The question: at which biaxial strain in the (010) plane does the volume per atom of Mg4Zn3O7 (Imm2) reach 10.194 Å³, within 0.020 Å³? We answer it with PBE calculations in VASP 6.6.1. The available settings are 0, +1, +2 and +3 %. No other values can be run.

The first run is at 0 %. It gives 9.855 Å³.
The value so far is too low. Since stretching a crystal usually gives it more volume, the next setting is +2 %. It gives 10.077 Å³.
Draw a straight line through the last two points. It hits the target near +3.1 %. The next run is at +3 % and gives 10.195 Å³.
The tolerance is met, and no further run is needed.

Below are all the runs from above. They appear in the order in which they were made.

```json
[
  {"strain (%)": 0, "volume per atom (Å³)": 9.855},
  {"strain (%)": 2, "volume per atom (Å³)": 10.077},
  {"strain (%)": 3, "volume per atom (Å³)": 10.195}
]
```